Which of 12 crystals of space group Imm2 has a minimum direct gap of 2.7 eV, within 0.1 eV? Calculations in Quantum ESPRESSO 7.5 with rev-vdW-DF2 answer this, one candidate after another. The formation energy of every candidate is known from earlier calculations. It is shown below.

```
candidate,formation energy (eV/atom)
AlB7N8,-1.0644
AlB3N4,-0.9607
VReW2S8,-0.9585
Ge4SeS3,-0.3251
AlB3SbN3,-0.4437
WMo3S8,-1.0216
Ge3PbSe2S2,-0.3451
WMo3Se8,-0.6517
W3MoTe8,-0.1023
VReMo2S8,-0.9953
WMo3Te2S6,-0.7892
Pb4SeS3,-0.6030
```

Among crystals of space group Imm2, a higher formation energy mostly goes with a smaller minimum direct gap. Earlier results show this. We use it to choose the next candidate. The search begins with W3MoTe8, which gives 1.0 eV. The value lies below the target. So the next candidate should have a lower formation energy. We take WMo3Te2S6, whose formation energy is -0.7892 eV/atom. The result is 0.7 eV. The result for WMo3Te2S6 is further from the target than before. This runs against the rule of thumb. Other factors besides the formation energy play a part. The search continues. Since the result is too low, the next candidate has a lower formation energy. It is AlB7N8, whose formation energy is -1.0644 eV/atom. The calculation gives 2.7 eV. The value meets the target of 2.7 eV. The search ends with this crystal.